# MoO2 (P4_2/mnm): dependence of the maximum atomic spin moment on strain along [110] under uniaxial stress

Calculations with LDA in SIESTA were used to find the strain along [110] under uniaxial stress that brings the maximum atomic spin moment of MoO2 (P4_2/mnm) to 1.36 μB within 0.01 μB. Atomic positions and cell parameters were taken from earlier relaxations with PBE. Calculations are available only at -3, -2, -1 and 0 %.

A first run was made at 0 %. It gives 0.00 μB. An end setting was used first and its value is too low. Only one side is left to search, and -2 % comes next, with 1.39 μB.

Since the results at -2 % and 0 % bracket the target, -1 % was chosen next. It gives 1.36 μB. With this result inside the tolerance, the search is complete. It required three runs.